We have 11 crystals that contain gallium. We want one whose mean nearest-neighbour distance is 2.7574 Å, give or take 0.0200 Å. The mean nearest-neighbour distance comes from LDA calculations in CP2K 2026.2, one crystal after another. The table below gives the mean atomic mass of all candidates. These values are known beforehand.

```
candidate           mean atomic mass (u)
GaSe (P6_3mc)                         74
AlGaB2As4 (P-42m)                     52
AlGaPN (P222_1)                       35
Al2Ga3As3P2 (R3m)                     55
GaSbTeSe2 (R3m)                       95
Ga4PN3 (P-43m)                        44
Al2Ga2SbN3 (Pm)                       45
Ga3InAs4 (P-43m)                      78
Ga6In2TeSe7 (P3m1)                    83
Ga4SeS3 (Cm)                          57
GaTlAsP (Pmm2)                        95
```

In crystals that contain gallium, mean atomic mass and mean nearest-neighbour distance mostly rise together: a higher mean atomic mass goes with a larger mean nearest-neighbour distance. Earlier results show this, and we use it here.

For GaSe, the first candidate, the mean nearest-neighbour distance is 2.4278 Å.

Below the target. Next candidate: GaSbTeSe2, with a higher mean atomic mass of 95 u. Result: 2.7438 Å.

That matches the target. The search stops here.